At what biaxial strain in the (10-10) plane does NbCu2BrN2 (P-6m2) reach a mean nearest-neighbour distance of 2.1127 Å, to within 0.0006 Å? Calculations with LDA in VASP 6.6.1 can settle this. The choice is limited to 0, +1.5, +3 and +4.5 %, so any answer has to be one of those.

A first calculation at 0 % comes out at 2.1007 Å.

The value so far is too low. Since stretching a crystal usually moves its atoms apart, the next setting to try is +3 %, and that gives 2.1112 Å.

Right direction, not far enough yet. The run at +4.5 % gives 2.1126 Å.

That meets the target within the tolerance, and the search ends here.